One candidate at a time, the maximum zone-centre phonon frequency without LO shift of 13 crystals that contain tellurium is calculated with PET-OMAD-S in UPET 0.3.1 until one lies within 9.00 cm⁻¹ of 111.19 cm⁻¹.

Earlier calculations give the mean nearest-neighbour distance of each candidate, as listed below.

\begin{tabular}{lrr}
\hline
candidate & structure & mean nearest-neighbour distance (Å) \\
\hline
Cd6Te5Se & P2/m & 2.9205 \\
LiGaTe2 & I-42d & 2.6494 \\
Mg2AlAgTe4 & I-42m & 2.6853 \\
ZnTe & P6\_222 & 2.6650 \\
Be5CdTe3S3 & P3m1 & 2.2454 \\
HgPb2Te3 & P-3m1 & 3.1219 \\
Sn6Te2Se3S & Pm & 2.9548 \\
MgCdTeS & P3m1 & 2.5487 \\
Sn2Pb2TeSe3 & P4/mmm & 3.0572 \\
Zn4TeSe2S & Cm & 2.4001 \\
ZnCd3Te4 & P3m1 & 2.7451 \\
Zn3Hg2TeS4 & R3m & 2.4019 \\
MgCd6Te6Se & Cm & 2.7540 \\
\hline
\end{tabular}

The choice draws on earlier results for crystals that contain tellurium: those with a larger mean nearest-neighbour distance mostly show a lower maximum zone-centre phonon frequency without LO shift. For Sn6Te2Se3S, the first candidate, the maximum zone-centre phonon frequency without LO shift comes out as 169.59 cm⁻¹. With the result too high, Sn2Pb2TeSe3 is chosen for its larger mean nearest-neighbour distance of 3.0572 Å. It yields 112.03 cm⁻¹. The target of 111.19 cm⁻¹ is met by Sn2Pb2TeSe3, at 112.03 cm⁻¹, after two runs.